# The effective electron mass of crystals that contain oxygen: a search for a given value

To find a crystal among 11 crystals that contain oxygen with an effective electron mass of 0.311 mₑ, within 0.010 mₑ, the candidates were calculated one by one with PBE, using SIESTA.

For each candidate, the minimum direct gap from earlier calculations is collected in the table below.

| candidate | structure | minimum direct gap (eV) |
|---|---|---|
| LaAlO3 | P3m1 | 2.331 |
| ScTaO4 | P2_1/c | 3.639 |
| Lu2ScAlO6 | P4/mmm | 2.675 |
| BaCaHfTiO6 | F-43m | 2.418 |
| ZrHfPb2O6 | P4mm | 2.593 |
| AlGaO3 | Pmn2_1 | 2.287 |
| Mg2ScTaO6 | Pmm2 | 2.789 |
| ZrSi2GeO8 | I-4m2 | 0.940 |
| HfGeO4 | I4_1md | 1.605 |
| Mg4Bi2O9 | P-3c1 | 1.157 |
| NaNbO3 | Amm2 | 2.919 |

Earlier results for crystals that contain oxygen showed that those with a larger minimum direct gap mostly had a larger effective electron mass, and this guided the choice of candidates.

For the first candidate, NaNbO3, the calculation gave an effective electron mass of 0.497 mₑ. As the result lay above the target, LaAlO3 was taken next for its smaller minimum direct gap of 2.331 eV, and it gave 0.371 mₑ. The last two results, joined by a straight line, pointed to a minimum direct gap of about 2.051 eV. The nearest remaining candidate, AlGaO3 with 2.287 eV, gave 0.377 mₑ. Against the rule of thumb, the result for AlGaO3 lay further from the target than before. The minimum direct gap therefore did not account for everything, and the search proceeded. As the result lay above the target, HfGeO4 was taken next for its smaller minimum direct gap of 1.605 eV, and it gave 0.317 mₑ. With this result the crystal being looked for had been found, after four runs.